The question considered here is which biaxial strain in the (010) plane brings the maximum zone-centre phonon frequency without LO shift of Si3Sn (Fmm2) to 485.02 cm⁻¹, to within 1.00 cm⁻¹. It is answered by calculations in GPAW 26.7.0 with PBEsol. Runs were possible at -1.5, -0.75, 0, +0.75 and +1.5 % only, and the discussion below is confined to these settings.

The first calculation, at 0 %, gives 477.49 cm⁻¹. The result is too low. Since one run alone does not indicate the direction in which to proceed, a further calculation follows at +0.75 %, which yields 471.97 cm⁻¹. Linear estimation from the two latest runs suggests a setting of about −1.02 %. The nearest available choice, −0.75 %, is calculated next and yields 482.65 cm⁻¹. The value moved towards the target but did not reach it. A calculation further along, at −1.5 %, gives 487.68 cm⁻¹. No available setting reproduces the target of 485.02 cm⁻¹ within the tolerance. The target lies between the results for the neighbouring settings −1.5 % and −0.75 %, yet neither is sufficiently close. The nearer of the two is −0.75 %, with 482.65 cm⁻¹, and a linear interpolation between the two results reaches the target at approximately −1.10 %.